The search here runs through 14 crystals of space group Cm, looking for a volume per atom of 10.305 Å³ within 1.000 Å³. Each candidate is calculated in turn with PBE, using the unnamed code. The mean atomic mass of every candidate is already known and is listed below.

| candidate | mean atomic mass (u) |
|---|---|
| GaB5Sb6 | 71.2 |
| Ti4SN4O | 29.6 |
| AlGa3SbAs2P | 67.3 |
| SiGeN2O | 28.9 |
| Cd5Te4Se | 115.1 |
| Al5NiCu4 | 44.8 |
| AlGa4Sb3AsP | 77.7 |
| Cs4NbBiBr9Cl3 | 92.2 |
| Ti2Nb3MoN6 | 46.2 |
| ScAl3In2N6 | 36.6 |
| ScBP2 | 29.4 |
| GaAl3N4 | 25.8 |
| Sn4Se5S3 | 80.5 |
| GaB5Sb2As4 | 55.6 |

Previous results offer a hint for crystals of space group Cm: where the mean atomic mass is higher, the volume per atom is mostly larger too.

To begin, GaB5Sb6 is calculated. Its volume per atom is 19.970 Å³.

Above the target, then. Next in line is Al5NiCu4, chosen for its lower mean atomic mass of 44.8 u, and it gives 13.858 Å³.

Too high, then. Next is ScAl3In2N6, whose mean atomic mass of 36.6 u is lower, and it yields 12.957 Å³.

Since the value is above the target, SiGeN2O follows, its mean atomic mass of 28.9 u being lower. It returns 13.217 Å³.

Here SiGeN2O goes the wrong way, which shows that mean atomic mass is not the whole story. The search continues. Since the value is above the target, GaAl3N4 follows, its mean atomic mass of 25.8 u being lower. It returns 10.923 Å³.

This is the crystal the search was looking for, found after five runs.